I go through 11 crystals of two elements one by one, calculating the band gap with PBEsol in PySCF, until one is within 0.08 eV of 0.54 eV. Before these calculations I had relaxed all crystal structures with r2SCAN. The candidates with their known mean atomic mass:

```
candidate             mean atomic mass (u)
TiO2 (fluorite)                       26.6
Hf3B2 (P4/mbm)                       111.4
OsSi (P2_13)                         109.2
NbW (Cmmm)                           138.4
AuPd (Fd-3m)                         151.7
Ge3As4 (P6_3/m)                       73.9
Si7Ge (R3)                            33.7
Li2S (antifluorite)                   15.3
K2Te (antifluorite)                   68.6
Rb2Te (antifluorite)                  99.5
SnC (zinc blende)                     65.4
```

Earlier results for crystals of two elements show that those with a higher mean atomic mass mostly have a smaller band gap. I use this to choose the next candidate.

Run 1 is Rb2Te, giving 1.82 eV. Above target, so I go to AuPd, with a higher mean atomic mass of 151.7 u, and get 0.00 eV. Linear estimate: a mean atomic mass of about 136.2 u. Among the remaining crystals NbW comes closest at 138.4 u. It gives 0.00 eV. The result is too low. Next is Hf3B2, with a mean atomic mass of 111.4 u, which is lower. It gives 0.00 eV. Below target, so I go to OsSi, with a lower mean atomic mass of 109.2 u, and get 0.52 eV. That is the one. I stop here.